Which of 10 crystals that contain sulfur has an effective electron mass of 0.109 mₑ, to within 0.010 mₑ? I answer it with PBE+D3 in SIESTA 5.4.2, one candidate after another. The table below lists the minimum direct gap of each candidate from earlier calculations.

| candidate | structure | minimum direct gap (eV) |
|---|---|---|
| BaS | rock salt | 2.46 |
| Ga2SeS | P6_3mc | 1.01 |
| Ga8Te3Se3S2 | Pm | 0.50 |
| Mg3HgTeS3 | Cm | 1.14 |
| Mg2CdHg2S5 | I-4m2 | 1.12 |
| Zn6TeSeS4 | R3 | 1.57 |
| Ga2In2Se3S | Cm | 0.43 |
| Sb2TeSeS | R3m | 0.50 |
| SiS2 | Ibam | 2.88 |
| MgZnCd2S4 | P222_1 | 1.96 |

Earlier results for crystals that contain sulfur show that those with a larger minimum direct gap mostly have a larger effective electron mass, and I use that to guide the choice.

BaS goes first, at 0.404 mₑ.

The value is too high. Next is Zn6TeSeS4, with a smaller minimum direct gap of 1.57 eV, and it gives 0.156 mₑ.

A straight line through the last two results puts the target at a minimum direct gap of about 1.40 eV. Of the crystals left, Mg3HgTeS3 comes nearest (1.14 eV), and it gives 0.175 mₑ.

With Mg3HgTeS3, the result gets worse instead of better, so the minimum direct gap does not settle everything. Since the result lies above the target, I pick Ga2SeS, whose minimum direct gap is smaller at 1.01 eV. It gives 0.150 mₑ.

That is too high, so I take a crystal with a smaller minimum direct gap next: Ga8Te3Se3S2, whose minimum direct gap is 0.50 eV. It gives 0.114 mₑ.

That is within the tolerance, so this is the crystal the search was for.